We want to find the pressure at which HfCo2Si2 (I4/mmm) has a lattice parameter a of 3.6647 Å, allowing a tolerance of 0.0020 Å. The calculations use PBEsol in VASP 6.6.1. The available settings for this search are 0, 2, 4 and 6 GPa, so the answer has to be taken from these alone.

A first calculation at 2 GPa gives a value of 3.6768 Å. Because pressure usually shortens the lattice parameters, a result that is too high tells us which side of the range to try next. We therefore choose 4 GPa and obtain 3.6650 Å. This lies within the tolerance, which completes the search.